The question is which of 11 crystals of four elements has a mean nearest-neighbour distance of 2.035 Å, within 0.030 Å. The mean nearest-neighbour distance is calculated for one candidate at a time with PBEsol in Quantum ESPRESSO. The following table lists the candidates with their previously known mean atomic mass.

```
candidate     structure  mean atomic mass (u)
ZnSi2GeN4           I-4                  31.3
Ta2Sn2Pb4O13       Imm2                  77.9
MgAlSe2I           P2/m                  67.2
LiScRu2O6         I-42m                  35.0
SnPb7Se4S4         Cmmm                 125.8
TaMnAlCo          F-43m                  80.5
BaSrPb2O6        P4/mmm                  73.5
Zr3HfW2N6         P-3m1                  75.3
Sr2CrFeSe6        Fm-3m                  75.7
CaGaSiH            P3m1                  34.7
KYHf2O6          P4/mmm                  58.1
```

Among crystals of four elements, earlier results indicate that a higher mean atomic mass mostly goes with a larger mean nearest-neighbour distance. The search uses this as a guide. The first crystal taken up is ZnSi2GeN4, and its mean nearest-neighbour distance is found to be 1.857 Å. Since the value falls short of the target, the next candidate should have a higher mean atomic mass. The calculation for LiScRu2O6, whose mean atomic mass is 35.0 u, gives 1.986 Å. This is below the target, so a crystal with a higher mean atomic mass is taken next. The choice is KYHf2O6, whose mean atomic mass is 58.1 u, and it gives 2.178 Å. The search was closed after three runs. The range in which the sought mean atomic mass should lie, 35.0 u to 58.1 u, was inferred from the accumulated results and the guiding rule. No untried candidate falls within it. The closest result was 1.986 Å, obtained for LiScRu2O6.